**Setting the volume per atom of ZrO2 (P2_1/c) by way of the strain along [100] under uniaxial stress**

We look for the strain along [100] under uniaxial stress that brings the volume per atom of ZrO2 (P2_1/c) to 11.567 Å³ (tolerance 0.010 Å³), calculating with PBEsol in VASP. The choice is limited to -1.2, 0, +1.2 and +2.4 %. Settings in between can't be run.

A first run at 0 % comes out at 11.647 Å³. So far the result is too high. We know that stretching a crystal usually gives it more volume. That points to -1.2 %, which gives 11.569 Å³. This meets the target, and we stop.